Which of 11 crystals that contain calcium has an effective hole mass of 1.491 mₑ, within 0.080 mₑ? I calculate the effective hole mass with PBE in CP2K 2026.2, one candidate at a time. For the structures themselves I relied on a prior relaxation with r2SCAN.

Earlier calculations give the minimum direct gap for each candidate, as listed here.

| candidate | structure | minimum direct gap (eV) |
|---|---|---|
| Ca5ZnO6 | P-6m2 | 2.60 |
| Ca2TiPbO6 | Amm2 | 1.76 |
| BaCaZr2O6 | Cmcm | 3.55 |
| CaHf2SnO6 | Amm2 | 3.35 |
| CaZr2PbO6 | I-42m | 3.37 |
| Ca2TiSnO6 | P4/mmm | 2.46 |
| CaGe6N8 | Imm2 | 3.26 |
| BaCaTi2O6 | Amm2 | 2.40 |
| Ca2NbBiO6 | I4/m | 1.99 |
| CaAl2C2 | P-3m1 | 1.88 |
| CaCO3 | R-3c | 5.19 |

Among crystals that contain calcium, earlier results show that a larger minimum direct gap mostly comes with a larger effective hole mass. So I use the minimum direct gap to decide which candidate to try.

For Ca2NbBiO6, the first candidate, I get an effective hole mass of 0.429 mₑ. Since the value is too low, I move to CaGe6N8, whose minimum direct gap is larger at 3.26 eV. The result is 1.473 mₑ. This is the crystal I was looking for, so the search ends after two runs.